# Tuning the mean nearest-neighbour distance of YSc2In2N5 (Imm2) by biaxial strain in the (001) plane

At which biaxial strain in the (001) plane does the mean nearest-neighbour distance of YSc2In2N5 (Imm2) reach 2.2712 Å, within 0.0010 Å? This was determined by PET-MAD-S 1.6 calculations in UPET. Results can be obtained at -0.8, 0, +0.8 and +1.6 %, but not at intermediate or further settings.

The value obtained at 0 %, the starting point, is 2.2751 Å.

The result up to this point is too high. Given that stretching a crystal usually moves its atoms apart, the setting -0.8 % is taken next, and it gives 2.2687 Å.

Between the adjacent settings -0.8 % and 0 %, the results bracket the target of 2.2712 Å, yet both lie outside the tolerance. The best available choice is therefore -0.8 %, which gives 2.2687 Å. By linear interpolation, the target corresponds to about -0.49 %.